We search for the pressure that gives P (Pm-3m) a density of 3.963 g/cm³ within 0.010 g/cm³. The density is calculated with HSE06+D3(BJ) in VASP. Only the settings 0, 2.5, 5 and 10 GPa are available for calculation.

Starting at 0 GPa, the result is 3.852 g/cm³. The last result was too low. The relevant physical fact is that pressure raises the density. Accordingly, 5 GPa was chosen next. This run gave 3.966 g/cm³. The target is met within the tolerance. The search ends with this run.